Finding the biaxial strain in the (0001) plane at which Si3N4 (P6_3/m) reaches a set maximum zone-centre phonon frequency without LO shift

Using r2SCAN in the unnamed code, I search for the biaxial strain in the (0001) plane that gives Si3N4 (P6_3/m) a maximum zone-centre phonon frequency without LO shift of 1108 cm⁻¹, with a tolerance of 2 cm⁻¹. Runs are possible at -2.4, -1.6, -0.8 and 0 %, and at no settings outside this list.

The run at -1.6 % comes first and gives 1096 cm⁻¹. That is too low, and one run does not tell me which way to go, so I make a second run at -2.4 %. It gives 1108 cm⁻¹. This result is close enough to the target of 1108 cm⁻¹, and I end the search after two runs.